The aim is to find the biaxial strain in the (001) plane at which the volume per atom of BaTiO3 (cubic perovskite) comes to 13.27 Å³, within 0.03 Å³. Calculations with MACE-MPA-0 in MACE are used for this. Runs can be carried out at the following settings only: 0, +1, +2 and +3 %.

The first run, at 0 %, gives 13.10 Å³. It is known that stretching a crystal usually gives it more volume. With the current value too low, this points to +1 % as the next setting, which gives 13.26 Å³. The result lies within the tolerance of the target value, so the search is complete after two runs.